## Finding the pressure that gives AlGe2SbTe5 (P3m1) a chosen lattice parameter c

This search looks for the pressure that gives AlGe2SbTe5 (P3m1) a lattice parameter c of 16.463 Å, to within 0.050 Å. Each run is an rVV10 calculation in Quantum ESPRESSO. Calculations are available only at 0, 1.5, 3 and 6 GPa.

A first calculation at 6 GPa yields 16.365 Å. So far the value was too low. The search moved to 3 GPa because pressure usually shortens the lattice parameters. This run gave 16.636 Å. The search ended without a suitable setting. The settings 3 GPa and 6 GPa are neighbours, and the target lies between their results. Neither result is within the tolerance. The closest is 6 GPa, with 16.365 Å. Linear interpolation places the target of 16.463 Å at about 4.9 GPa.